For CuPt (R-3m), the goal is a mean nearest-neighbour distance of 2.6707 Å, with a tolerance of 0.0008 Å. The setting to vary is the biaxial strain in the (0001) plane, and each run is a PBE calculation in GPAW. The available runs cover -1, 0, +1 and +2 % and nothing in between.

The first run, at 0 %, gives 2.6814 Å. That is too high, and a single run does not show which way to go, so a second run follows at +1 %. It gives 2.6760 Å. Drawing a straight line through the last two points puts the target near +2.0 %. The closest setting we can use is +2 %, and it yields 2.6705 Å. This result falls inside the tolerance, and the search stops here.